Screening crystals that contain aluminium by density of states near the Fermi level

Which of the 9 crystals that contain aluminium has a density of states near the Fermi level of 0.32 states/eV per atom, within 0.01 states/eV per atom, is found by calculating candidates in turn with PBE+D3 in GPAW. The geometries come from an earlier relaxation with PBEsol.

For each candidate, the mean atomic mass is already available:

| candidate | structure | mean atomic mass (u) |
|---|---|---|
| SrAl2Si2 | P-3m1 | 39.55 |
| Al4CuAu | I422 | 61.41 |
| AlGaCu6 | Pmm2 | 59.75 |
| AlCu6Ge | Pmm2 | 60.11 |
| Al2CuAg | P4mm | 56.34 |
| Al2Cu | antifluorite | 39.17 |
| SrAl4 | I4/mmm | 39.11 |
| CeAlSi | I4_1md | 65.06 |
| AlPb | C2/m | 117.09 |

In earlier results for crystals that contain aluminium, the mean atomic mass and the density of states near the Fermi level mostly rise together: a higher mean atomic mass, a higher density of states near the Fermi level. This trend guides the search among the candidates.

First candidate: SrAl2Si2, with 0.14 states/eV per atom. Too low, so a higher mean atomic mass is chosen: AlGaCu6, at 59.75 u. Result: 0.31 states/eV per atom. The result is within the tolerance, so this is the crystal that was looked for.